### Finding the biaxial strain in the (001) plane that gives Mg2Cd6Se5S3 (Cm) a chosen strain normal to the plane

In this example we want to find the biaxial strain in the (001) plane at which the strain normal to the plane of Mg2Cd6Se5S3 (Cm) comes to −1.04 %, within 0.20 %. We answer this with calculations using MACE-MPA-0 in MACE 0.3.16. Only -2, -1, +1 and +2 % are available as settings for the runs, and any answer must be chosen from among them.

At −2 %, the starting point of the search, the result is 2.13 %. Because the current value is too high, we need to push it the other way. Here a basic physical fact helps: a crystal that is stretched in a plane usually gets thinner across it. Following it, we choose −1 % and obtain 1.07 %.

The last two runs define a straight line that crosses the target at around +1.0 %. At +1 %, the closest setting to that, the result is −1.08 %. The result lies within the tolerance, which means the search is finished. Reaching −1.04 % took three runs.